A search for a set band gap across crystals that contain magnesium

The task is to find which of 11 crystals that contain magnesium has a band gap of 4.984 eV, within 0.200 eV. We calculate the band gap one candidate at a time with HSE06 in VASP.

Earlier calculations give the mean nearest-neighbour distance of each candidate, as listed below.

| candidate | structure | mean nearest-neighbour distance (Å) |
|---|---|---|
| MgPbP2 | I-42d | 2.56 |
| LaMgNO | P4/mmm | 2.33 |
| MgSe | P4_2/mnm | 2.55 |
| MgSiO3 | Cmcm | 1.84 |
| Mg2GeO4 | I-42d | 1.82 |
| Mg3BeGe4P8 | C2 | 2.33 |
| MgZn3C4N8 | C2 | 1.42 |
| Mg5CdO6 | P-6m2 | 2.06 |
| Mg3ZnS4 | P-43m | 2.40 |
| La2MgSiO6 | R-3 | 1.95 |
| Mg4TeS3 | Cm | 2.49 |

Earlier results for crystals that contain magnesium show that a larger mean nearest-neighbour distance mostly goes with a smaller band gap. This guides the choice of the next candidate. First, Mg3BeGe4P8 yields 1.841 eV. Below target. Next comes Mg2GeO4, with a smaller mean nearest-neighbour distance (1.82 Å), and the result is 5.168 eV. That value meets the target, which identifies this crystal and ends the search.